We searched 11 crystals of three elements for one with an effective electron mass of 0.508 mₑ, within 0.010 mₑ, computing the effective electron mass of each candidate in turn with MS2 in GPAW 26.7.0. We took structures that had already been relaxed with r2SCAN.

Earlier calculations give the band gap of each candidate, listed below.

```
candidate                  band gap (eV)
Li2HgI4 (I-4)                      2.529
CdSnTe2 (R3m)                      0.664
LiInS2 (I4_1/amd)                  1.379
ScInO3 (R32)                       3.139
BPO4 (I-4)                         8.138
GaBP2 (P3m1)                       0.773
SrSnO3 (cubic perovskite)          1.816
K5CuSe3 (P-62m)                    0.779
GaPO4 (I-4)                        5.291
AlPO4 (I-4)                        6.277
AlAgTe2 (I-42d)                    1.578
```

The choice is guided by earlier results for crystals of three elements, in which a larger band gap mostly came with a larger effective electron mass.

1. Starting with BPO4, we obtain 0.555 mₑ.
2. The value is above the target, and the next candidate therefore has a smaller band gap. For AlPO4, with 6.277 eV, the result is 0.562 mₑ.
3. The result for AlPO4 moved away from the target, against the rule of thumb, so the band gap is clearly not all that counts. We continued the search nonetheless. Since the result is too high, we chose GaPO4, whose band gap is smaller at 5.291 eV, and obtained 0.552 mₑ.
4. A linear estimate from the last two results points to a band gap of about 0.953 eV. Among those left, K5CuSe3 (0.779 eV) is closest, with a result of 0.290 mₑ.
5. This is too low, so we turned to a crystal with a larger band gap: Li2HgI4, whose band gap is 2.529 eV, gives 0.512 mₑ.

The result falls within the tolerance, so this is the crystal the search was looking for.